# Adjusting the pressure to reach a set density in Cd2SeS (P3m1)

The aim was to find the pressure for which Cd2SeS (P3m1) has a density of 5.31 g/cm³, to a tolerance of 0.01 g/cm³. Calculations were carried out with r2SCAN in VASP. Runs are available at 0, 0.5, 1, 1.5 and 2 GPa and at no other settings.

An initial calculation at 0 GPa returned 5.13 g/cm³. The next setting, 1 GPa, was selected on physical grounds: the value so far was too low, and pressure raises the density. This run gave 5.22 g/cm³. A linear estimate based on the last two runs places the target near 2.00 GPa. We therefore calculated at 2 GPa, the closest available setting, and obtained 5.31 g/cm³. The result is within the tolerance, and no further runs were needed. In total the search took three runs.